**The mean nearest-neighbour distance of crystals that contain strontium and the search for a target value**

We search 13 crystals that contain strontium for a mean nearest-neighbour distance of 2.13 Å, within 0.03 Å, and calculate the mean nearest-neighbour distance for one candidate at a time with SevenNet-l3i5+D3(BJ) in SevenNet.

Before the search, we collect the known mean atomic mass of every candidate in a table.

```
candidate,mean atomic mass (u)
Sr3MgO4 (Pm-3m),43.90
SrSnO3 (I4/mcm),50.87
SrHfS3 (P4mm),72.46
BaSr2Nb2O8 (R3m),48.18
Sr2TiSnO6 (P4/mmm),43.78
BaSrO4 (Cmmm),48.16
Sr4Se3S (Pm-3m),77.43
Sr2ScTaO6 (C2/c),49.71
Sr2TiBr2N2 (I4/mmm),58.70
Sr4As2O (I4/mmm),73.76
Sr2TiMnO6 (P4/mmm),37.40
BaSrTi2O6 (Amm2),41.67
BaSrZr2O6 (Pmm2),50.34
```

Earlier results show a trend for crystals that contain strontium. When their mean atomic mass is higher, their mean nearest-neighbour distance is mostly larger as well, so I let this guide the choice.

We start with BaSrO4, whose mean nearest-neighbour distance comes out at 1.88 Å.

To raise the result, we look for a crystal with a higher mean atomic mass. Sr2TiBr2N2, at 58.70 u, gives 2.46 Å.

The last two results suggest, by a straight line, a mean atomic mass of about 52.70 u for the target. Among the candidates left, SrSnO3 (50.87 u) is nearest, and its result is 2.17 Å.

A linear estimate from the last two results points to a mean atomic mass of about 49.79 u. Sr2ScTaO6 comes closest among those left, with 49.71 u, and gives 2.13 Å.

That is close enough to 2.13 Å, and the search ends with this crystal.